I wanted to find the strain along [0001] under uniaxial stress at which NaLiB2C2 (P-6m2) has a mean nearest-neighbour distance of 1.926 Å (tolerance 0.001 Å), so I ran the chgnet package with CHGNet 0.3.0 at several settings. Of all the settings, only 0, +1, +2 and +3 % are open to me for runs.

Starting at 0 %, I got a value of 1.911 Å. The last result was too low, and since stretching a crystal usually moves its atoms apart, +2 % was the sensible next setting. That run gave 1.922 Å.

From a linear estimate based on the last two results, the target should lie near +2.7 %. I ran the closest available setting, +3 %, and got 1.926 Å. This is close enough to 1.926 Å, and the search ended with that run.

Below are all the runs I just described, in the order I made them.

| strain (%) | mean nearest-neighbour distance (Å) |
|---|---|
| 0 | 1.911 |
| 2 | 1.922 |
| 3 | 1.926 |